# Matching a wanted defect formation energy within a set of point defects in crystals that contain arsenic

Which of these 15 point defects in crystals that contain arsenic has a defect formation energy of 1.912 eV, within 0.100 eV? To find out, we calculate the defect formation energy candidate by candidate, with MACE-MPA-0 in MACE. For reference, we list the maximum shift of a host atom of each candidate. These values come from earlier calculations.

| candidate | crystal structure | defect | max. shift of a host atom (Å) |
|---|---|---|---|
| Al3As2P | C222 | Li interstitial, cell of 25 atoms | 0.07 |
| AlInAs2 | R3m | In vacancy, cell of 27 atoms | 0.41 |
| SrNi2As2 | I4/mmm | As vacancy, +3% biaxial strain in the (001) plane, cell of 24 atoms | 0.57 |
| In7As5P2 | R3m | As-on-P antisite (site 2 of 2), cell of 42 atoms | 0.09 |
| CeAs | rock salt | Ce vacancy, cell of 31 atoms | 0.07 |
| GaAl3As4 | Amm2 | Ga interstitial, cell of 65 atoms | 0.14 |
| K4BeAsP | R3m | As vacancy, cell of 27 atoms | 0.22 |
| Ga3In2As2P3 | Cm | In-on-Ga antisite (next to 1 As and 3 P), cell of 30 atoms | 0.14 |
| B3SbAsP | P3m1 | B vacancy (next to 1 As and 3 P), cell of 23 atoms | 0.21 |
| Ga2SbAs | P-4m2 | Ga vacancy, cell of 31 atoms | 0.40 |
| AlGaSbAs | Pmm2 | Al vacancy, cell of 31 atoms | 0.40 |
| Al3SbAs2 | P3m1 | Al interstitial, cell of 25 atoms | 0.17 |
| AlGa3In2As6 | Pm | As-on-In antisite (site 1 of 2), cell of 24 atoms | 0.08 |
| GaInAs2 | R3m | As vacancy (next to 1 Ga and 3 In), cell of 27 atoms | 0.59 |
| Al2Ga2As3P | P3m1 | As vacancy (next to 1 Al and 3 Ga), cell of 31 atoms | 0.34 |

Earlier results for point defects in crystals that contain arsenic show that those with a larger maximum shift of a host atom mostly have a higher defect formation energy. We use this to guide the choice of candidates.

For the As vacancy in Al2Ga2As3P, the first crystal we calculate, the defect formation energy is 2.988 eV. The result is above the target. We therefore choose a candidate with a smaller maximum shift of a host atom, namely the Ga interstitial in GaAl3As4 at 0.14 Å, and obtain 1.862 eV. This crystal is the one we were looking for, so the search ends here.